To find where the uniaxial stress of In2SbP (R3m) comes to -0.6 GPa, within 0.1 GPa, we vary the strain along [0001] under uniaxial stress and calculate each setting with r2SCAN in VASP. Each candidate setting must come from this list: -1.5, -0.75, +0.75 and +1.5 %.

We start at +1.5 % and obtain 1.5 GPa. So far the result is too high, and physics points the way: more stretching needs more tensile stress. The search therefore tries +0.75 % and obtains 0.8 GPa. A linear estimate from the last two results points to about -0.75 %. We run the closest setting, -0.75 %, and get -0.6 GPa. That is within the tolerance, so the search stops here.